The task: find the biaxial strain in the (0001) plane at which BN (P-6m2) has a minimum direct gap of 3.950 eV, give or take 0.020 eV. Each trial is an LDA calculation run in SIESTA 5.4.2. The available settings are limited to -3, -1.5, 0, +1.5 and +3 %.

At −3 %, the first calculation gives 4.413 eV. We began at one end of the range and got a value above the target. The search can only continue in one direction now. Trying 0 % gives 4.177 eV. Drawing a straight line through the last two points, we expect the target near +2.9 %. We run the closest setting, +3 %, and get 3.937 eV. This is within the tolerance, so the search ends here.